Target maximum zone-centre phonon frequency without LO shift for Ti (P6/mmm): a search over pressure

The aim is to find the pressure at which Ti (P6/mmm) has a maximum zone-centre phonon frequency without LO shift of 222 cm⁻¹, to within 1 cm⁻¹. I use PET-OMat-S in UPET. The settings I can compute are limited to 0, 4, 8 and 12 GPa.

I start at 0 GPa and obtain 211 cm⁻¹. My first run used the setting at one end of the range, and its result came out too low. That leaves only settings on one side, so I ran 4 GPa next, which gives 222 cm⁻¹. It matches the target of 222 cm⁻¹ within the tolerance. Search complete.